The question is which of 13 point defects in crystals that contain carbon has a change in volume per atom of 1.227 %, within 0.200 %. The change in volume per atom is calculated with PET-OMAD-S in UPET, one candidate at a time.

Here is the distance to the site's neighbours for each candidate, taken from earlier calculations:

```
candidate  crystal structure                                                              defect  mean distance to neighbours (Å)
Ti2GeC              P6_3/mmc                                           V-doped, cell of 32 atoms                           2.0376
MoCS                  Cmc2_1                                          Cl-doped, cell of 36 atoms                           2.1339
Si2GeC                   R3m                  3.85% Al, +0.5% biaxial strain in the (0001) plane                           2.1875
WC                      Immm  O-doped, −1.5% biaxial strain in the (110) plane, cell of 32 atoms                           2.3791
TaNb2C3                 Immm   Pb-doped, +2% biaxial strain in the (001) plane, cell of 30 atoms                           2.3435
Zr2Hf2WC5               R-3m                                                               20% N                           2.3032
LaC2                  I4/mmm                                           N-doped, cell of 24 atoms                           1.2579
Nb2Si3C5                P3m1                                                            16.7% Sb                           2.4116
LiBC                P6_3/mmc                                          Cd-doped, cell of 54 atoms                           2.0816
Nb3C2I                 P-3m1                                                             8.33% W                           2.1036
ZrTaC2                  R-3m                                           P-doped, cell of 28 atoms                           2.4392
Si5SnC6                 P3m1                                           B-doped, cell of 36 atoms                           1.7512
VRuCN                   P3m1                                          Sb-doped, cell of 32 atoms                           2.1814
```

For point defects in crystals that contain carbon, earlier results suggest that a larger distance to the site's neighbours usually comes with a larger change in volume per atom, so the choice follows that trend.

First up is Zr2Hf2WC5 with 20% N, which gives -1.370 %. Since the result is below the target, I picked P-doped ZrTaC2, with a larger distance to the site's neighbours of 2.4392 Å, and got 3.167 %. Drawing a straight line through the last two points, the target sits near a distance to the site's neighbours of 2.3810 Å. The closest remaining candidate is O-doped WC at 2.3791 Å, which gives 1.241 %. It falls within the tolerance, so the crystal has been found.